# Tuning W2C (Pbcn) to a chosen volume per atom by varying the strain along [001] under uniaxial stress

Our aim is a volume per atom of 12.384 Å³ for W2C (Pbcn), within 0.006 Å³. The setting to vary is the strain along [001] under uniaxial stress, and each run is a PBEsol calculation in GPAW. Runs can be done at 0, +0.8, +1.6 and +2.4 %, but not at any setting in between or beyond.

A first calculation at 0 % yields 12.300 Å³.

The value we have is too low, and we know that stretching a crystal usually gives it more volume. That points us to +0.8 %. This run gives 12.341 Å³.

A linear estimate from the last two runs points to about +1.64 %. We use +1.6 %, the nearest setting we can run, and obtain 12.383 Å³.

That falls close enough to 12.384 Å³, and the search is done.